Which pressure puts the density of TiSi2SnO8 (P3) at 2.591 g/cm³, within 0.020 g/cm³? Calculations with MACE-MPA-0 in MACE 0.3.16 settle it. Runs are only available at 0, 1.5, 3 and 4.5 GPa.

I started at 0 GPa and got 2.493 g/cm³. Pressure raises the density. With the current value too low, that points to 1.5 GPa, and the run there gives 2.600 g/cm³. Close enough to 2.591 g/cm³, so that ends the search after two runs.